This entry searches for the biaxial strain in the (110) plane at which the density of InAg3 (Cu3Au type) is 10.216 g/cm³, allowing 0.009 g/cm³. PBEsol calculations in VASP supply the values. The calculations can be set up at 0, +0.5, +1 and +1.5 %, and at no other settings.

I start at 0 %, which gives 10.274 g/cm³.

So far the result is too high. It is known that stretching a crystal usually lowers its density. That points to +0.5 % as the next setting, and it gives 10.218 g/cm³. With this result inside the tolerance, the search is complete after two runs.